At which pressure does the mean nearest-neighbour distance of TiNiSn (half-Heusler) reach 2.501 Å, within 0.002 Å? Calculations with PBEsol in Quantum ESPRESSO answer this question. For this search, the permitted settings are 0, 2.5, 5 and 7.5 GPa and no others.

A first run at 0 GPa results in 2.542 Å. It is known that pressure usually brings the atoms closer together. As the current value is too high, the next setting is 5 GPa, and it gives 2.513 Å. Drawing a straight line through the last two results puts the target near 7.1 GPa, so the next run is at 7.5 GPa. It gives 2.501 Å. The target of 2.501 Å is met within the tolerance, and no further runs are needed.